# Zn3HgS4 (Pm): the pressure for a given volume per atom

The task is to find the pressure at which Zn3HgS4 (Pm) has a volume per atom of 19.890 Å³, within 0.070 Å³. The calculations use PBEsol in VASP 6.6.1. The available settings are limited to 0, 1.5, 3, 4.5 and 6 GPa.

A first calculation at 0 GPa yields 20.660 Å³.

So far the value is too high. It is known that pressure lowers the volume per atom. This points to 3 GPa as the next setting. The result is 19.887 Å³.

This matches the target of 19.890 Å³ within the tolerance. The search stops here.

The runs, interpolated, place exactly 19.890 Å³ near 2.99 GPa.